Among 12 films that contain yttrium, one with an electron affinity of 2.55 eV is wanted, to within 0.06 eV. The electron affinity is obtained for each candidate in turn with PBEsol, using VASP. The geometries were taken from an earlier relaxation with PBE. The following table lists the band gap of the candidates, drawn from calculations carried out earlier.

| candidate | crystal structure | film | band gap (eV) |
|---|---|---|---|
| Lu2YN3(010) | Immm | 9.6 Å | 0.21 |
| YClO(100) | P4/nmm | 9.8 Å | 4.23 |
| YTaO4(010) | P2/c | 5.5 Å | 4.61 |
| YAl6In2N9(11-20) | – | 10 Å, Y at the surface | 1.44 |
| YSc2N3(010) | Immm | 4.7 Å | 0.45 |
| YAlN2(11-20) | R3m | 3.4 Å | 1.34 |
| YSc2InN4(110) | – | 10 Å, In at the surface | 0.37 |
| YAl3N4(100) | C2/m | 19.8 Å | 1.13 |
| YScO3(11-20) | P3m1 | 5.3 Å | 2.83 |
| KYS2(11-20) | R-3m | 10.1 Å | 1.99 |
| YBiO3(11-20) | P3m1 | 7.5 Å | 2.65 |
| Y2O3(0001) | R-3c | 15.2 Å | 2.41 |

Among films that contain yttrium, a larger band gap has mostly gone with a smaller electron affinity in earlier results, and the choice of candidates is guided by this. Beginning with YScO3(11-20), the result is 1.53 eV. That falls short, so the next candidate is YAl3N4(100), with a smaller band gap of 1.13 eV. The calculation gives 2.57 eV. The search therefore ends here, after two runs, with this crystal as the answer.